A search was made for the pressure that brought the minimum direct gap of PbTiO3 (P4mm) to 1.526 eV, within 0.060 eV, using calculations with PBE in CP2K. Only the settings 0, 4, 8 and 16 GPa were accessible to the calculations.

A first calculation was carried out at 4 GPa and gave 2.161 eV. The value was above the target. To establish the direction of change, a second run was made at 16 GPa, and it gave 1.527 eV. As this was within the tolerance, the search stopped at that point.